We search for the pressure that gives CaHfTiPbO6 (Pm) a density of 7.368 g/cm³ within 0.030 g/cm³. The density is calculated with MACE-MPA-0 in MACE. Only the settings 0, 3, 6 and 12 GPa are available for calculation.

Run 1 is at 0 GPa and gives 7.034 g/cm³.

The search has so far given a value that is too low. We used the fact that pressure raises the density to choose the next setting. That setting is 6 GPa. The result is 7.356 g/cm³. This is within the tolerance. The search is complete.